### A chosen density for Cu2AuAsS4 (P-42m), reached by varying the share of S replaced by Se

The aim is to find the share of S replaced by Se at which Cu2AuAsS4 (P-42m) has a density of 5.91 g/cm³, to within 0.04 g/cm³. The runs use PBE in Quantum ESPRESSO. Only a fixed set of settings can be run here: 0, 25, 50, 75 and 100 %.

At 75 %, the result is 6.12 g/cm³. That is too high. One run alone does not tell which way to go, so the next is at 100 %. It gives 6.29 g/cm³. Going by a straight line through the last two results, the target should be near 44 %. At 50 %, the nearest setting, we get 5.90 g/cm³. Close enough to the target of 5.91 g/cm³. The search ends after three runs.